This part of the report searches for the pressure that gives Zr2HfNbO8 (R-3m) a mean nearest-neighbour distance of 2.156 Å, within 0.001 Å, based on calculations with r2SCAN+rVV10 in VASP. Only the settings 0, 2.5, 5 and 7.5 GPa were available for the runs.

At 0 GPa, the first calculation gives 2.169 Å.

Physics gives a clear hint here: pressure usually brings the atoms closer together. With the value too high, the next setting to try was 2.5 GPa, and it produced 2.163 Å.

Drawing a straight line through the last two results, the target would be reached at about 5.4 GPa. The closest setting available is 5 GPa, and it gives 2.156 Å.

Since this result lies within the tolerance, the search was complete after three runs.

To give a complete picture, the runs are set out below in the same order in which they were made.

| pressure (GPa) | mean nearest-neighbour distance (Å) |
|---|---|
| 0 | 2.169 |
| 2.5 | 2.163 |
| 5 | 2.156 |